# Finding the biaxial strain in its plane for a set minimum optical phonon frequency in WSeS (single layer)

The task is to find the biaxial strain in its plane that brings the minimum optical phonon frequency of WSeS (single layer) to 210 cm⁻¹, within 1 cm⁻¹. Each run uses GFN1-xTB in tblite 0.8.0. Runs are possible at -2.4, -1.2, 0, +1.2 and +2.4 % only.

The search begins at 0 %, which yields 213 cm⁻¹.

Too high so far. Since one run cannot show the direction, the search tries -2.4 % next, which gives 217 cm⁻¹.

The value moved away from the target. A run on the other side, at +1.2 %, gives 210 cm⁻¹.

The value falls within the tolerance of the target, which ends the search.